Task: among 12 films with (11-20) faces that contain oxygen, identify one whose electron affinity is 3.539 eV to within 0.100 eV. The electron affinity is obtained with PBE calculations in CP2K, one crystal at a time. We begin with the band gap of each candidate, known from earlier calculations.

```
candidate,crystal structure,film,band gap (eV)
MgZn2CdO4(11-20),P3m1,8.4 Å,1.122
MgZnO2(11-20),P3m1,6.6 Å,2.217
YAlO3(11-20),R-3c,5.3 Å,3.975
La3LuO6(11-20),P3m1,7.7 Å,2.740
AlInCdO4(11-20),R3m,8.4 Å,1.052
AlBiO3(11-20),R3c,10.8 Å,2.130
SrHfCO(11-20),R3m,6.9 Å,0.933
K3Ca3Se2C3O7F3(11-20),–,"8 Å, Se at the surface",2.670
LaLuO3(11-20),–,"8 Å, La at the surface",2.757
InGaZnO4(11-20),R3m,5.0 Å,1.103
LaYO3(11-20),P3m1,7.6 Å,2.868
ScInCu2O4(11-20),P-3m1,5.0 Å,0.330
```

Earlier results suggest that, for films with (11-20) faces that contain oxygen, a larger band gap usually comes with a smaller electron affinity, so we choose accordingly.

The calculation for AlInCdO4(11-20), taken first, gives 4.755 eV. Above target, so the next candidate has a larger band gap. This is MgZnO2(11-20), at 2.217 eV, giving 3.594 eV. That is close enough to the target, so this crystal is the answer.